For LiF (rock salt), the band gap is to be brought to 8.90 eV, within 0.01 eV, by varying the biaxial strain in the (111) plane. Calculations with PBEsol in VASP 6.6.1 supply the values. Calculations are available only at -0.5, 0, +0.5 and +1 %.

At 0 %, the starting point, the result is 9.09 eV. This is too high, and one run does not show which direction to take. A second run at +0.5 % gives 8.99 eV. A linear estimate from the last two results puts the target near +0.95 %. The closest setting available, +1 %, gives 8.89 eV. At +1 %, with 8.89 eV, the target of 8.90 eV is met after three runs.